Calculations with HSE06 in the unnamed code are made for one candidate at a time to find which of 11 crystals that contain lanthanum has a minimum direct gap of 5.102 eV to within 0.040 eV. The crystal structures were relaxed with LDA beforehand.

Candidates and their known mean atomic masses:

| candidate | structure | mean atomic mass (u) |
|---|---|---|
| La3LuO6 | Cm | 68.77 |
| La3YO6 | Cm | 60.16 |
| LaYO3 | C2/m | 55.16 |
| KLaZr2O6 | I-42m | 45.64 |
| LaLuAl2O6 | P4/mmm | 46.38 |
| La3ScO6 | Cm | 55.77 |
| LaAl2BiO6 | P4/mmm | 49.78 |
| LaScAl2O6 | P4/mmm | 33.38 |
| LaYAl2O6 | P4/mmm | 37.78 |
| La2YScO6 | Cm | 50.77 |
| LaAlO3 | cubic perovskite | 42.78 |

The choice of candidates follows a trend seen earlier for crystals that contain lanthanum. Where the mean atomic mass is higher, the minimum direct gap is mostly larger as well. KLaZr2O6 is calculated first and gives 5.449 eV. Too high. Moving to a lower mean atomic mass, LaYAl2O6 (37.78 u) is calculated and yields 5.077 eV. This crystal meets the target, and no further candidates need to be checked.